One at a time, 9 crystals that contain fluorine are calculated with r2SCAN in Quantum ESPRESSO 7.5 until one shows an effective electron mass of 0.551 mₑ, within 0.006 mₑ. All structures had first been relaxed with PBE. For each candidate, earlier calculations give the band gap shown in the table.

| candidate | structure | band gap (eV) |
|---|---|---|
| RbCdF3 | cubic perovskite | 3.771 |
| BaCdF4 | P4/mmm | 4.344 |
| H4NF | P6_3mc | 6.531 |
| BaLiF3 | cubic perovskite | 7.383 |
| Ba2LiAgF6 | Fm-3m | 3.288 |
| ZnF2 | rutile | 4.436 |
| MgZnF4 | Cmmm | 5.799 |
| MgF2 | rutile | 7.795 |
| PH4F | P6_3mc | 6.012 |

For crystals that contain fluorine, earlier results indicate that the effective electron mass is mostly larger where the band gap is larger. The search uses this as a guide.

The search starts with H4NF, which gives 0.627 mₑ. Since the result is too high, the next candidate has a smaller band gap. This is ZnF2, at 4.436 eV, and it gives 0.448 mₑ. Linear estimation from the last two results suggests a band gap of about 5.642 eV. Nearest among those left is MgZnF4, with 5.799 eV, which gives 0.520 mₑ. Taking a straight line through the last two results, a band gap of about 6.386 eV should meet the target. This makes PH4F, at 6.012 eV, the next choice, and it gives 0.552 mₑ. The crystal thus meets the target within the tolerance, and the search ended.